Which of 12 point defects in crystals that contain aluminium has a maximum gap near the Fermi level of 2.54 eV, within 0.10 eV? To answer this, the maximum gap near the Fermi level is computed for each candidate in turn, with r2SCAN in VASP 6.6.1.

The candidates and their distances to the site's neighbours, taken from earlier calculations, are as follows.

| candidate | crystal structure | defect | mean distance to neighbours (Å) |
|---|---|---|---|
| Al5As3P2 | R3m | Pb-doped, cell of 30 atoms | 2.73 |
| YTiAl2O6 | R3 | 12.5% Pb | 2.41 |
| AlGa2Sb3 | Cm | 8.33% Te | 2.77 |
| AlIn2N3 | P3m1 | S-doped, cell of 36 atoms | 2.49 |
| Al2GaN3 | C222 | O-doped, cell of 24 atoms | 1.99 |
| LaAlO3 | Imma | 25% Ca | 2.68 |
| LaY2AlO6 | R3 | Bi-doped, cell of 30 atoms | 2.37 |
| AlIn2As3 | I-4m2 | 16.7% Te | 2.85 |
| AlIn5As4P2 | Pmm2 | Sn-doped, cell of 24 atoms | 2.66 |
| Al5GaAs6 | Pmm2 | C-doped, cell of 24 atoms | 2.01 |
| Al3Sb2As | P3m1 | Si-doped, cell of 36 atoms | 2.43 |
| Ga3AlN4 | Cm | 8.33% Zn | 2.00 |

Previous results for point defects in crystals that contain aluminium show distance to the site's neighbours and maximum gap near the Fermi level varying in opposite directions in most cases, those with a larger distance to the site's neighbours having a smaller maximum gap near the Fermi level. This was used to direct the search. For the first candidate, O-doped Al2GaN3, the maximum gap near the Fermi level comes out as 3.25 eV. The result lies above the target, so Ga3AlN4 with 8.33% Zn, whose distance to the site's neighbours is larger at 2.00 Å, is calculated next. It yields 2.60 eV. This crystal is therefore the one sought.